Zn2SiSnO6 (R3): reaching a set mean nearest-neighbour distance by adjusting biaxial strain in the (0001) plane

For Zn2SiSnO6 (R3), I want to know at which biaxial strain in the (0001) plane the mean nearest-neighbour distance equals 1.906 Å to within 0.002 Å. I run LAMMPS 22 Jul 2025 with rigid-ion Morse at a series of settings to find out. I have set up calculations at -2.4, -1.2, 0, +1.2 and +2.4 % only. Settings between these values are not possible.

My first calculation was at -2.4 %. The result is 1.873 Å. The value so far was too low. Since stretching a crystal usually moves its atoms apart, I moved to -1.2 %, on the side this points to, and obtained 1.883 Å. The linear estimate from the last two runs is about +1.6 %. At +1.2 %, the nearest setting I can use, the result is 1.900 Å. Drawing a straight line through the last two results, I estimate the target at roughly +2.0 %. I ran the closest available setting, +2.4 %, and got 1.905 Å. This result lies within the tolerance, and I ended the search at this point.